We look for the biaxial strain in the (100) plane at which GaInAsN (Pmm2) has a volume per atom of 18.295 Å³. A deviation of up to 0.020 Å³ is accepted. Each run is a PBEsol calculation with Quantum ESPRESSO. Runs can be done at -3, -2, -1 and 0 % and nowhere else. Any answer has to come from one of these settings.

We start at 0 %. The result is 18.603 Å³.

The last result is too high. The relevant physics is that stretching a crystal usually gives it more volume. -2 % lies on the side this suggests. Its result is 18.309 Å³. This value is close enough to the target of 18.295 Å³. The search took two runs.